The task is to identify, from 10 crystals of space group Pmn2_1, a crystal whose density equals 3.25 g/cm³ within 0.30 g/cm³. I proceed candidate by candidate, calculating the density with PET-MAD-S 1.6 in UPET. The table below gives the mean atomic mass of every candidate, which was known before the search began.

```
candidate	mean atomic mass (u)
InAlN2	42.5
MgCuSe2	61.4
OsBiP	143.4
ZrPtGe2	107.9
OsAsP	98.7
ZnAlPd4	86.3
BeSiN2	16.3
OsSbP	114.3
Sr2LiInSb2	90.1
Sr2Ca2SiGe	59.4
```

In earlier results for crystals of space group Pmn2_1, the mean atomic mass and the density have mostly risen together, a higher mean atomic mass going with a higher density. I follow this trend in picking the next candidate.

The search starts with ZnAlPd4. Its density is 10.02 g/cm³. The result is above the target. Moving to a lower mean atomic mass, I took BeSiN2, at 16.3 u, which gives 3.19 g/cm³. This is the crystal I was looking for, so the search ends here, after two runs.